## Looking for a crystal with a chosen substitution energy among indium-doped crystals that contain carbon

My aim was to find a crystal among 15 indium-doped crystals that contain carbon with a substitution energy of 4.384 eV, allowing a deviation of 0.200 eV. Each candidate was calculated separately with PBEsol in the unnamed plane-wave code.

I started from earlier calculations of the distance to the site's neighbours, which I collected for all candidates in this table:

```
candidate  crystal structure                                                                defect  mean distance to neighbours (Å)
Si3CO8                    C2                                            In-doped, cell of 48 atoms                           2.0491
Si6GeC5                 Pmm2                                            In-doped, cell of 48 atoms                           2.1813
CuBC4N4                P-43m                                            In-doped, cell of 40 atoms                           2.0666
Ti2SnC              P6_3/mmc  In-doped, +1.6% biaxial strain in the (0001) plane, cell of 32 atoms                           3.0731
SiC              zinc blende                                            In-doped, cell of 54 atoms                           2.1188
Si5Ge5SnC                 Pm                                            In-doped, cell of 24 atoms                           2.5230
Si3C                      Pm                                            In-doped, cell of 24 atoms                           2.2584
Si4SnC5                  R3m                                            In-doped, cell of 40 atoms                           2.1309
TaW2C                   R-3m                                            In-doped, cell of 28 atoms                           2.9666
TaC                rock salt                                            In-doped, cell of 54 atoms                           2.2831
Y3SnC                  Pm-3m                                            In-doped, cell of 40 atoms                           3.4183
Ti3AlC                 Pm-3m                                            In-doped, cell of 35 atoms                           2.9773
MgCN2                   R-3m                                            In-doped, cell of 64 atoms                           2.3719
SiGe6C                  P3m1                                            In-doped, cell of 32 atoms                           2.5286
Si7C                    Pmm2                                            In-doped, cell of 32 atoms                           2.5388
```

Since earlier results for indium-doped crystals that contain carbon show that a larger distance to the site's neighbours mostly means a lower substitution energy, I used the distance to the site's neighbours to decide where to look next.

The first candidate I calculated was In-doped Y3SnC, and its substitution energy came out as 0.516 eV.

To bring the result up, I went to In-doped Si7C, which has a smaller distance to the site's neighbours (2.5388 Å). Its result was 0.198 eV.

With In-doped Si7C, the search moved away from the target instead of closer, so the distance to the site's neighbours is not all that counts. I still went on with the search. Because the result was too low, I looked for a smaller distance to the site's neighbours and chose In-doped CuBC4N4 at 2.0666 Å. I got 4.525 eV.

I found that In-doped CuBC4N4 reaches 4.525 eV, which meets the target, so the search ended here after three runs.